Among 10 crystals that contain molybdenum, I searched for one with a band gap of 2.75 eV, within 0.08 eV. The calculations used HSE06@PBE in GPAW, one candidate per run. The crystal structures had been relaxed beforehand with rVV10, a different method from the one used here.

This table lists the known mean atomic mass of every candidate.

| candidate | mean atomic mass (u) |
|---|---|
| W3MoS8 (P-6m2) | 75.33 |
| MoO3 (Pnma) | 35.99 |
| MoTeSe (P-6m2) | 100.84 |
| WMoO6 (Pmc2_1) | 46.97 |
| WMoTe4 (P-3m1) | 131.70 |
| MoCl3 (C2/m) | 50.58 |
| MoS2 (P6_3/mmc) | 53.36 |
| WMoS4 (P-6m2) | 68.01 |
| Mo2Te3Se (P3m1) | 108.95 |
| W2MoS6 (Cm) | 72.89 |

Earlier results tell us something about crystals that contain molybdenum. When the mean atomic mass is higher, the band gap is mostly smaller. I relied on that. The first candidate is WMoO6. Its band gap comes out as 3.04 eV. That is too high. So the next candidate has a higher mean atomic mass: MoCl3, at 50.58 u. It gives 2.72 eV. That matches the target of 2.75 eV. The search ends with this crystal, after two runs.